## Finding a crystal with a given band gap among crystals that contain caesium

The candidates are 13 crystals that contain caesium. The goal is a band gap of 0.44 eV, within 0.10 eV. We calculate the band gap of one candidate after another, with LDA in CP2K 2026.2. The structures come from an earlier relaxation with r2SCAN. Each candidate's mean atomic mass is known in advance. It is given below.

```
candidate,mean atomic mass (u)
Cs4GeSnI12 (R-3m),124.77
CsRbNi2Cl6 (P-6m2),54.85
Cs2MgCdBr6 (P-3m1),88.20
Cs2SnCl6 (Fm-3m),66.36
Cs2NaLaCl6 (P4/mmm),64.04
CsZnAs3O6 (R3),47.19
Cs2SiF6 (Fm-3m),45.32
CsCdAs3O6 (R3),51.46
Cs4GeSnI7Cl5 (P1),99.36
CsNiCl3 (P6_3/mmc),59.59
CsLaAs (Imm2),115.58
Cs4GeSnCl12 (R-3m),63.80
Cs2Se (Pnma),114.93
```

Earlier results for crystals that contain caesium help here. In these, the band gap is mostly smaller when the mean atomic mass is higher. First candidate: CsRbNi2Cl6. Result: 0.82 eV. Too high. Next is CsNiCl3, whose mean atomic mass is higher (59.59 u). The result is 0.84 eV. This is further from the target, not closer. So the mean atomic mass is not the only factor. We go on with the search after CsNiCl3. We need a lower result, so we take Cs2SnCl6, with a higher mean atomic mass of 66.36 u. The calculation gives 2.44 eV. Cs2SnCl6 went the wrong way, against the rule of thumb. The mean atomic mass alone does not decide the result. We continue. Since the value is too high, we try Cs4GeSnI7Cl5, which has a higher mean atomic mass (99.36 u). It gives 0.39 eV. This is the crystal we were looking for.